The question is which of 12 films with (11-20) faces that contain sulfur reaches an electron affinity of 3.74 eV within 0.03 eV. Each candidate gets its own PBEsol calculation in the unnamed plane-wave code.

From earlier calculations I already have the band gap for every candidate, listed below.

```
candidate,crystal structure,film,band gap (eV)
InCdSbS(11-20),R3m,4.4 Å,1.891
Zn3Hg2SeS4(11-20),–,"8 Å, Se at the surface",1.472
Zn2Cd3Se2S3(11-20),R3m,8.1 Å,1.704
Zn5Te3S2(11-20),R3m,6.1 Å,1.725
Mg2Zn2SeS3(11-20),P3m1,9.9 Å,2.435
Ca2SF2(11-20),–,"10 Å, Ca at the surface",3.110
ZnCdSeS(11-20),R3m,4.0 Å,2.251
MgCdS2(11-20),P3m1,6.1 Å,2.575
Zn2CdHgS4(11-20),P3m1,3.9 Å,2.395
CuSiAsS(11-20),R3m,3.8 Å,1.208
AlAgS2(11-20),P3m1,12.2 Å,1.489
Zn7Al7As2P5S7(11-20),–,"13 Å, As at the surface",1.674
```

The choice is guided by earlier results for films with (11-20) faces that contain sulfur, where a larger band gap has mostly come with a smaller electron affinity.

1. I start with InCdSbS(11-20), which gives 3.44 eV.
2. That is too low, so I take a crystal with a smaller band gap: Zn7Al7As2P5S7(11-20), with 1.674 eV. It gives 4.09 eV.
3. Going by a straight line through the last two results, the target lies near a band gap of 1.791 eV. The closest remaining candidate is Zn5Te3S2(11-20), at 1.725 eV, which gives 3.75 eV.

So this is the one, found after three runs.